# Finding which of the crystals that contain selenium reach a wanted minimum direct gap

This section asks which of 15 crystals that contain selenium reaches a minimum direct gap of 2.470 eV, to within 0.090 eV. Candidates are calculated one by one with WC in FLEUR. Before these calculations, all structures were relaxed with PBEsol.

The table below gives the known mean atomic mass for every candidate.

```
candidate	mean atomic mass (u)
MgCdSe2 (I-42d)	74
Na4SrSe2I2 (P4/mmm)	66
BaHgSe2 (R-3m)	124
MgZnTeSe (Pmm2)	74
ZnCdSe2 (R3m)	84
Mg2SeS (P3m1)	40
NaMg2AlSe4 (I-42m)	52
LiInSe2 (R-3m)	70
Mg2SeS (R-3m)	40
MgZn3Se2S2 (P3m1)	55
Sr3SeS2 (P-3m1)	68
ZnCd2Te2Se (I-4m2)	104
KLaSe2 (R-3m)	84
CsAu3Se2 (P-3m1)	147
Pb2TeSe (R-3m)	155
```

For crystals that contain selenium, earlier results link mean atomic mass and minimum direct gap. Those with a higher mean atomic mass mostly have a smaller minimum direct gap. This relation guides the choice.

Beginning with Pb2TeSe, the calculated minimum direct gap is 0.408 eV. A result that is too low calls for a lower mean atomic mass. The candidate Na4SrSe2I2 has 66 u. It yields 2.104 eV. A straight line through the last two results puts the target at a mean atomic mass of about 47 u. Of the crystals left, NaMg2AlSe4 comes nearest (52 u) and gives 2.412 eV. The result meets the target of 2.470 eV within the tolerance. This crystal is the one sought, and the search ends after three runs.